The task is to find the thickness of a film with (11-20) faces that brings the surface energy of Al2PN (P3m1) to 0.22 J/m², within 0.02 J/m². Each run is a calculation with PET-OMat-S in UPET 0.3.1. Only the settings 5.2, 7, 8.7 and 10.5 Å are available for the calculations.

Start with a run at 7 Å. This gives 0.38 J/m². The value exceeds the target. We do not yet know the direction of change, so a second run is made at 10.5 Å. The result is 0.21 J/m². The value matches the target within the tolerance. The search is complete after two runs.